### Mean nearest-neighbour distance of AlInSbAs (Pmm2) as a function of biaxial strain in the (001) plane

Target: a mean nearest-neighbour distance of 2.6217 Å for AlInSbAs (Pmm2), within 0.0010 Å. Setting varied: biaxial strain in the (001) plane. Method: PBE in VASP 6.6.1. The data set covers -1, -0.5, 0, +0.5 and +1 % and no other settings.

We start at 0 %. This gives 2.6170 Å. The current value is too low. The next setting is +0.5 %, because stretching a crystal usually moves its atoms apart. The result is 2.6219 Å. The result is within the tolerance, so no further run is needed. By interpolation between the runs, the value 2.6217 Å lies at about +0.480 %.